## Searching crystals of four elements for a given maximum zone-centre phonon frequency without LO shift

The question now is which of 16 crystals of four elements has a maximum zone-centre phonon frequency without LO shift of 296 cm⁻¹, to within 30 cm⁻¹. I calculate the maximum zone-centre phonon frequency without LO shift with PBE in the unnamed plane-wave code, one candidate at a time. Here is the mean nearest-neighbour distance of each candidate, as found in earlier calculations.

```
candidate    structure  mean nearest-neighbour distance (Å)
CuAuSn4Bi4          C2                               2.8888
Cs2Sr2I3Cl3      P-4m2                               3.2338
TiZnSeC            R3m                               2.0762
TaInGe2O6       P4/mmm                               2.1328
Hf2Pb2P3Cl3      P-6m2                               2.7220
CdPb3TeSe3          Cm                               2.8834
MgSnPb4Te6       P-3m1                               3.1976
Mn3Ga2InNi6      P-3m1                               2.4853
NbMo3C2N2         P3m1                               2.1758
NaScZr2O6         Amm2                               2.0391
ScZn4InO7     P6_3/mmc                               2.0078
SrCaHf2O6       P4/mmm                               2.2365
HfTi2NbSi4        Pmmm                               2.6286
Hg6TeSe4S         P3m1                               2.6955
InFe2Co4Sb        R-3m                               2.5687
SrTi2PbO6        I-42m                               2.1221
```

Within crystals of four elements, earlier results point to a trend: the mean nearest-neighbour distance and the maximum zone-centre phonon frequency without LO shift mostly move in opposite directions. I choose the next candidate with this in mind.

For Cs2Sr2I3Cl3, the first candidate, I find 243 cm⁻¹. Since the value lies below the target, I choose a crystal with a smaller mean nearest-neighbour distance. This is MgSnPb4Te6 (3.1976 Å), which gives 191 cm⁻¹. With MgSnPb4Te6 the value went the wrong way, contrary to the rule of thumb. Clearly the mean nearest-neighbour distance does not decide everything, and the search continues. Since the value lies below the target, I choose a crystal with a smaller mean nearest-neighbour distance. This is CuAuSn4Bi4 (2.8888 Å), which gives 134 cm⁻¹. The result for CuAuSn4Bi4 moved away from the target, against the rule of thumb, so the mean nearest-neighbour distance is not all that matters. I carry on with the search. Since the value lies below the target, I choose a crystal with a smaller mean nearest-neighbour distance. This is HfTi2NbSi4 (2.6286 Å), which gives 373 cm⁻¹. From a linear estimate based on the last two results, the target should lie near a mean nearest-neighbour distance of 2.7124 Å. The closest remaining candidate is Hf2Pb2P3Cl3 (2.7220 Å). It gives 309 cm⁻¹. The result lies within the tolerance of the target, which makes this the crystal I wanted.